To find the share of Te replaced by Se at which Li2YSbTe4 (P2/m) attains a density of 4.91 g/cm³, within 0.02 g/cm³, we performed a series of r2SCAN calculations with the unnamed code. Since runs are possible only at 0, 25, 50, 75 and 100 %, the answer is restricted to these values.

An initial calculation at 25 % yields 5.13 g/cm³. Being too high, this result called for a second run to establish the direction of change. At 75 %, we obtain 4.92 g/cm³. This value lies within the tolerance, so the search was complete after two runs.